Calculations with SevenNet-l3i5 in SevenNet are used to find which of 9 crystals of space group R3m has a maximum zone-centre phonon frequency without LO shift of 406.59 cm⁻¹, within 10.00 cm⁻¹. They are made for one candidate at a time. Previous calculations provide the bulk modulus for all candidates. They are shown in the table that follows.

| candidate | bulk modulus (GPa) |
|---|---|
| Sn4TeS7 | 32 |
| ZnGeN2 | 157 |
| Al2Cu2Ag | 114 |
| MgSnAs2 | 43 |
| Al2GaInSb4 | 38 |
| HfMoCN | 331 |
| Co2Ni2Pt | 160 |
| Al2CoCu2 | 170 |
| Si9Sn7 | 54 |

For crystals of space group R3m, previous results indicate that the bulk modulus and the maximum zone-centre phonon frequency without LO shift tend to rise together, those with a higher bulk modulus mostly having a higher maximum zone-centre phonon frequency without LO shift. We use this to pick candidates. For Sn4TeS7, the first candidate, the calculation gives a maximum zone-centre phonon frequency without LO shift of 296.62 cm⁻¹. The result lies below the target. We therefore turn to a crystal with a higher bulk modulus, namely Al2Cu2Ag (114 GPa), and obtain 316.51 cm⁻¹. Too low. Following the rule of thumb, we choose Al2CoCu2, whose bulk modulus of 170 GPa is higher, and find 414.89 cm⁻¹. With this, the crystal that matches the target of 406.59 cm⁻¹ has been found.